## Finding a crystal with a set density of states near the Fermi level among films with (010) faces

The question is which of 11 films with (010) faces has a density of states near the Fermi level of 0.642 states/eV per atom, within 0.010 states/eV per atom. The density of states near the Fermi level is calculated with r2SCAN in the unnamed plane-wave code, one candidate at a time. Known values of the mean nearest-neighbour distance from earlier calculations are listed for all candidates.

| candidate | crystal structure | film | mean nearest-neighbour distance (Å) |
|---|---|---|---|
| HfTaNbC3(010) | Imm2 | 11.2 Å | 2.19 |
| VCrAs2(010) | Pmc2_1 | 18.5 Å | 2.38 |
| FeNiB2(010) | – | 9 Å, Fe at the surface | 1.92 |
| W2C(010) | Pbcn | 9.1 Å | 2.08 |
| ScNbSi2(010) | Pmc2_1 | 15.6 Å | 2.53 |
| Nb2AsP(010) | Imm2 | 6.9 Å | 2.51 |
| NiSb2(010) | Pnnm | 9.4 Å | 2.50 |
| PdSi(010) | Pnma | 13.8 Å | 2.41 |
| Rh2SiGe(010) | Pmc2_1 | 6.4 Å | 2.31 |
| HfVSi4(010) | Amm2 | 7.1 Å | 2.46 |
| TiNbSiGe(010) | Cm | 3.6 Å | 2.54 |

Guide for the search: earlier results for films with (010) faces. In these, the density of states near the Fermi level is mostly higher where the mean nearest-neighbour distance is larger.

Run 1: Nb2AsP(010). Result: 0.518 states/eV per atom.

Since the value is too low, TiNbSiGe(010) follows. Its mean nearest-neighbour distance of 2.54 Å is larger. The calculation gives 0.649 states/eV per atom.

This is the crystal looked for. The search concludes.